Among 11 films that contain aluminium, a crystal with a minimum direct gap of 6.017 eV, within 0.100 eV, is sought. Each candidate is calculated in turn with PBEsol using GPAW 26.7.0.

Values of mean nearest-neighbour distance for all candidates are available from previous calculations:

| candidate | crystal structure | film | mean nearest-neighbour distance (Å) |
|---|---|---|---|
| Al3AsP2(11-20) | P3m1 | 9.8 Å | 2.362 |
| YAl2N3(110) | Cmc2_1 | 10.0 Å | 1.926 |
| TaAlO4(100) | C2/m | 11.6 Å | 1.869 |
| Al2GaAs3(11-20) | P3m1 | 6.0 Å | 2.451 |
| YAlN2(11-20) | R-3m | 6.4 Å | 1.969 |
| AlInTeC(11-20) | R3m | 3.6 Å | 2.173 |
| AlF3(10-10) | R-3c | 5.7 Å | 1.707 |
| AlInO3(010) | Cc | 6.1 Å | 1.793 |
| Ga3AlAs4(11-20) | P3m1 | 10.0 Å | 2.442 |
| AlGaSe3(010) | Cm | 7.6 Å | 2.383 |
| AlInS3(11-20) | R3c | 12.6 Å | 2.386 |

Earlier results for films that contain aluminium show that a larger mean nearest-neighbour distance mostly comes with a smaller minimum direct gap. This trend guides the choice of candidates.

First, Al3AsP2(11-20) is calculated. Its minimum direct gap is 0.983 eV. With the result too low, the search turns to a smaller mean nearest-neighbour distance. AlF3(10-10), with 1.707 Å, gives 6.003 eV. This crystal therefore meets the criterion, and the search stops after two runs.